Among 11 crystals of space group Cm, we looked for a crystal whose band gap came to 2.2 eV, to within 0.1 eV, running HSE03 in VASP 6.6.1 for one candidate at a time. All the crystal structures had been relaxed beforehand with r2SCAN, and those were the structures the calculations used.

This was the mean atomic mass we already knew for each candidate:

\begin{tabular}{lr}
\hline
candidate & mean atomic mass (u) \\
\hline
GeSnSb2Te5 & 119.21 \\
In2PN & 68.66 \\
Al3Ga2InN6 & 34.94 \\
BaSrTi2O6 & 41.67 \\
Ga5In3As8 & 80.78 \\
Sc2Ge2Te4S & 86.40 \\
Al4SbN3 & 33.96 \\
Na4SeS5 & 33.12 \\
Al3Ga5As8 & 64.31 \\
Ga3InN4 & 47.50 \\
Cu2HgSiTe3Se & 102.19 \\
\hline
\end{tabular}

Among crystals of space group Cm, earlier results showed a higher mean atomic mass mostly going with a smaller band gap, and that guided which candidate we picked.

First up was Ga5In3As8. Its band gap was 0.7 eV. That was too low, so the next crystal had a lower mean atomic mass. It was BaSrTi2O6, with 41.67 u, and it gave 3.2 eV. Going by a straight line through the two latest results, we wanted a mean atomic mass near 57.31 u. That pointed to Al3Ga5As8, with 64.31 u, which gave 1.7 eV. Joining the last two results with a straight line, we put the target at a mean atomic mass of roughly 56.76 u. We took Ga3InN4, the closest one left at 47.50 u, and got 2.0 eV. The search came up empty. What we had computed, together with the rule behind the search, put the wanted mean atomic mass between 41.67 u and 47.50 u. When we went through the candidates not yet tried, none of them had a mean atomic mass in that interval. Our closest result was 2.0 eV, for Ga3InN4.